## Setting the density of MgSiN2 (R3m) by variation of biaxial strain in the (0001) plane

For MgSiN2 (R3m), the biaxial strain in the (0001) plane was sought at which the density equalled 2.92 g/cm³ to within 0.01 g/cm³. The density was calculated with SevenNet-0 using SevenNet 0.13.0. Only the settings -1.5, 0, +1.5 and +3 % were accessible to the calculations.

The initial setting was 0 %, for which 2.99 g/cm³ was obtained.

The current value was too high, and because stretching a crystal usually lowers its density, the search turned to the side this implied. At +1.5 % the result was 2.92 g/cm³.

The value was within the tolerance, so the search concluded after two runs.